# GaInS2 (single layer): control of the mean nearest-neighbour distance by variation of the biaxial strain in its plane

The aim is to identify the biaxial strain in its plane for which the mean nearest-neighbour distance of GaInS2 (single layer) equals 2.4655 Å to within 0.0020 Å. This is addressed by calculations with the chgnet package at the CHGNet 0.3.0 level. Runs are possible at -3, -1.5, 0, +1.5 and +3 % only, and no other settings were considered.

At 0 %, a value of 2.4731 Å is obtained. The last value was found to be too high. This points to the side of -1.5 %, because stretching a crystal usually moves its atoms apart, and a value of 2.4641 Å was obtained with that setting. This result meets the target within the tolerance. The search was accordingly concluded, two runs having been made in all.